Finding the share of Cu replaced by Ag that gives CuAu (P4/mmm) its wanted lattice parameter c

Which share of Cu replaced by Ag gives CuAu (P4/mmm) a lattice parameter c of 3.621 Å, within 0.010 Å, is the question here, and calculations with PBEsol in Quantum ESPRESSO 7.5 settle it. Runs are available at 0, 6.25, 12.5 and 25 % and at no other settings.

The first run, at 6.25 %, gives 3.599 Å. We need a second point to find the direction, as the result is too low. At 12.5 %, the calculation yields 3.649 Å. Between the adjacent settings 6.25 % and 12.5 %, the result passes through 3.621 Å, but neither setting comes within the tolerance. Of the two, 6.25 % lies closer, giving 3.599 Å. Interpolating linearly, the target corresponds to roughly 9.0 %.